At which pressure does HfB2 (P6/mmm) have a c-axis Drude plasma energy of 4.693 eV, within 0.006 eV? To be answered by PBEsol calculations in VASP. Runs are available only at 0, 4, 8, 12 and 16 GPa.

Initial setting 0 GPa, result 4.603 eV.

Result of the first run is below the target. That run already sat at the limit of the range, so the search can only move one way. 4 GPa gives 4.629 eV.

A line through the last two results gives about 13.8 GPa. Nearest setting is 12 GPa, result 4.689 eV.

That meets the tolerance. No further runs needed.